# Looking among crystals that contain nickel for one with the wanted maximum zone-centre phonon frequency without LO shift

Using PBE in VASP 6.6.1, the maximum zone-centre phonon frequency without LO shift of 15 crystals that contain nickel is calculated one at a time until one comes to 184.1 cm⁻¹, within 7.0 cm⁻¹.

From earlier calculations, the mean nearest-neighbour distance of each candidate is already known. Here they are:

\begin{tabular}{lr}
\hline
candidate & mean nearest-neighbour distance (Å) \\
\hline
LaNiIrAs2 (P4/nmm) & 2.62 \\
NiAuSnBi (P3m1) & 2.69 \\
Ni2PI (P-6m2) & 2.45 \\
AlCo2Ni (Pmmm) & 2.49 \\
ZnNi (CsCl type) & 2.51 \\
AlNi2Si (P4/mmm) & 2.47 \\
NiIrW2 (Pmm2) & 2.69 \\
NiSi3P4 (I-42m) & 2.21 \\
TaNi2Si (P4mm) & 2.46 \\
Zr2NiPtSn2 (R3m) & 2.68 \\
AlNi3 (Fm-3m) & 2.46 \\
MgNi (CsCl type) & 2.64 \\
Ni2RuGe (Heusler) & 2.53 \\
AlNiCu (Imm2) & 2.51 \\
AlNi2Ge (Heusler) & 2.52 \\
\hline
\end{tabular}

Earlier results for crystals that contain nickel show that those with a larger mean nearest-neighbour distance mostly have a lower maximum zone-centre phonon frequency without LO shift, so I used that to guide the choice. The first calculation, for ZnNi, gave 234.8 cm⁻¹. The result lies above the target. The next candidate was LaNiIrAs2, with a larger mean nearest-neighbour distance of 2.62 Å, and it gave 250.1 cm⁻¹. Here the rule of thumb failed: LaNiIrAs2 moved the result away from the target. Other things besides the mean nearest-neighbour distance play a part, and the search went on. Since the result is above the target, I moved to a larger mean nearest-neighbour distance and took NiAuSnBi (2.69 Å), which gave 181.6 cm⁻¹. Since that is close enough to 184.1 cm⁻¹, this crystal is the one the search was meant to find, and the search ends after three runs.